### Screening crystals of space group P4/mmm for a target transverse speed of sound

The search covers 15 crystals of space group P4/mmm and looks for a transverse speed of sound of 4.35 km/s within 0.10 km/s. Each candidate is calculated in turn with MACE-MPA-0 in MACE.

Earlier calculations give the mean nearest-neighbour distance of each candidate:

| candidate | mean nearest-neighbour distance (Å) |
|---|---|
| VCrCN | 2.03 |
| Sr2NbPbO6 | 2.24 |
| KVO2 | 2.27 |
| NiPdSi4 | 2.39 |
| HfCrN2 | 2.16 |
| MnFe5Co4 | 2.47 |
| Mg2AgAu | 2.87 |
| NaLaTi2O6 | 2.10 |
| BaCaTa2O6 | 2.19 |
| Sr2TiIrO6 | 2.14 |
| Sr3Ru2SnO9 | 2.17 |
| Ba4CaSn5O15 | 2.24 |
| AlInPt6 | 2.77 |
| Al2Pt9Ge | 2.76 |
| Ti2AlCo | 2.68 |

In earlier results on crystals of space group P4/mmm, mean nearest-neighbour distances and transverse speeds of sound mostly move in opposite directions, a larger mean nearest-neighbour distance going with a lower transverse speed of sound. The search relies on this.

1. The search starts with Ti2AlCo, whose transverse speed of sound comes out as 2.85 km/s.
2. The result lies below the target, so the search moves to a smaller mean nearest-neighbour distance. Sr2NbPbO6, at 2.24 Å, gives 2.90 km/s.
3. This is too low, so the next candidate has a smaller mean nearest-neighbour distance: VCrCN, with 2.03 Å. It gives 4.76 km/s.
4. A straight line through the last two results puts the target at a mean nearest-neighbour distance of about 2.08 Å. Of the remaining candidates, NaLaTi2O6 comes nearest (2.10 Å) and gives 4.41 km/s.

With this crystal the target 4.35 km/s is met, and the search ends after four runs.